Search over strain along [1-100] under uniaxial stress for a given minimum direct gap of Ga3InS4 (P3m1)

For Ga3InS4 (P3m1), the minimum direct gap depends on the strain along [1-100] under uniaxial stress. Runs with PBE+D3(BJ) in GPAW find the strain along [1-100] under uniaxial stress that gives 1.32 eV, within 0.02 eV. Runs are possible only at -3, -1.5, 0, +1.5 and +3 %.

The search starts at 0 %. The result is 1.21 eV. The value so far is too low. A second run follows at -3 %, to see which way to go. Result: 1.42 eV. From the last two runs, a straight line puts the target at about -1.6 %. At -1.5 %, the closest setting, the run gives 1.32 eV. The target 1.32 eV is met within the tolerance. The search ends here.

The table gives every run in sequence.

```
strain (%)  minimum direct gap (eV)
0                              1.21
-3                             1.42
-1.5                           1.32
```